Which of 12 crystals that contain germanium has a minimum direct gap of 0.964 eV, within 0.200 eV? The minimum direct gap is calculated for one candidate at a time, with HSE06@PBE in GPAW. Prior to these calculations, all structures were relaxed with PBE. The candidates are listed below together with their known mean atomic mass.

```json
[
  {"candidate": "SiGe5N8", "structure": "F-43m", "mean atomic mass (u)": 35.9},
  {"candidate": "GeSn3O8", "structure": "C2/m", "mean atomic mass (u)": 46.4},
  {"candidate": "Si14GeSn", "structure": "Amm2", "mean atomic mass (u)": 36.5},
  {"candidate": "Cs2GePbBr6", "structure": "P4/mmm", "mean atomic mass (u)": 102.5},
  {"candidate": "Si2GeC3", "structure": "P3m1", "mean atomic mass (u)": 27.5},
  {"candidate": "Zr2SiGeO8", "structure": "I-4", "mean atomic mass (u)": 34.3},
  {"candidate": "Si5GeSnC5", "structure": "R3", "mean atomic mass (u)": 32.7},
  {"candidate": "Hf5GeN8", "structure": "R-3m", "mean atomic mass (u)": 76.9},
  {"candidate": "HfGeTe4", "structure": "Cmc2_1", "mean atomic mass (u)": 126.9},
  {"candidate": "HfSiGe2O8", "structure": "C2", "mean atomic mass (u)": 40.0},
  {"candidate": "Si3GeSnPbN8", "structure": "Pm", "mean atomic mass (u)": 42.5},
  {"candidate": "Ge2SnTe3", "structure": "I4/mmm", "mean atomic mass (u)": 107.8}
]
```

In the earlier results for crystals that contain germanium, the minimum direct gap was mostly smaller for crystals whose mean atomic mass is higher. This trend guided the order in which candidates were examined.

The calculation for the first candidate, Zr2SiGeO8, yields 6.202 eV. The last value lies above the target. Moving to a higher mean atomic mass, HfGeTe4 (126.9 u) is calculated, and 1.026 eV is obtained. The target 0.964 eV is thereby met, so this crystal was taken as the one looked for.